The aim is to determine the biaxial strain in the (10-10) plane at which the volume per atom of MoP (P6_3/mmc) reaches 14.69 Å³ to within 0.04 Å³. The question is addressed through calculations with PBEsol in VASP 6.6.1. Runs were possible at -1.5, 0, +1.5 and +3 % only, and the discussion below is confined to these settings.

At 0 %, the initial calculation yields a value of 14.15 Å³. At +3 %, the calculation gives 14.66 Å³. This setting was selected because the preceding value was too low and because stretching a crystal usually gives it more volume. The result at +3 %, 14.66 Å³, lies within the tolerance of the target, so that two runs suffice.